We have 9 crystals of four elements. We want one with a band gap of 1.09 eV, give or take 0.10 eV. Each candidate is calculated in turn, using mBJ in VASP. Keep in mind where the structures come from. They were relaxed earlier with r2SCAN.

Each candidate's mean atomic mass is known in advance. The table gives it:

| candidate | structure | mean atomic mass (u) |
|---|---|---|
| SrCaSn2O6 | P4/mmm | 46 |
| HfTiSi2O8 | P2 | 34 |
| MgZnGa4O8 | F-43m | 35 |
| Al3Ga2InSb6 | P1 | 89 |
| La2LuScO6 | R3 | 59 |
| ScInCd2O5 | P6_3/mmc | 52 |
| Ag2GePbTe4 | Ama2 | 126 |
| SrTiAl2O6 | R32 | 29 |
| Ti2CoIrSb2 | P-4m2 | 98 |

Among crystals of four elements, a higher mean atomic mass mostly goes with a smaller band gap. This guides our choice.

1. We begin with ScInCd2O5. Its calculated band gap is 2.62 eV.
2. Since the value exceeds the target, the next candidate should have a higher mean atomic mass. This is Ti2CoIrSb2, at 98 u, which yields 0.86 eV.
3. Draw a straight line through the last two results. It puts the target at a mean atomic mass of about 92 u. Of the candidates left, Al3Ga2InSb6 comes nearest, at 89 u. It gives 1.10 eV.

That is our crystal. In total we made three runs.